### Searching crystals that contain indium for a chosen band gap

We ask which of 12 crystals that contain indium has a band gap of 1.7 eV, within 0.1 eV. The band gap is calculated with r2SCAN in GPAW 26.7.0, one candidate at a time.

Earlier calculations give the mean nearest-neighbour distance of each candidate, as listed in the following table.

| candidate | structure | mean nearest-neighbour distance (Å) |
|---|---|---|
| InCo2Sb | P2_1 | 2.5252 |
| In3As2P | I-4m2 | 2.6047 |
| AlInP2 | R3m | 2.4126 |
| ScGaIn2O6 | R3 | 2.0330 |
| CaIn2Si2 | P4mm | 2.7840 |
| InCu2BTe4 | I-4 | 2.4396 |
| In4NiCu7 | P-3m1 | 2.6257 |
| InAg | P4/mmm | 3.0570 |
| AlInO3 | P6_3/mmc | 1.9398 |
| Ga2In2SbAs3 | Amm2 | 2.5506 |
| AlIn5As5P | Pmm2 | 2.5586 |
| AlGaIn2As4 | P-42m | 2.5144 |

Earlier results for crystals that contain indium show that those with a larger mean nearest-neighbour distance mostly have a smaller band gap. This trend guides the choice among the candidates.

For In4NiCu7, the first candidate, the calculated band gap is 0.0 eV. Since the value is too low, we move to a crystal with a smaller mean nearest-neighbour distance, namely AlInP2 at 2.4126 Å. Its result is 1.7 eV. This crystal is therefore the one being looked for, and the search stops.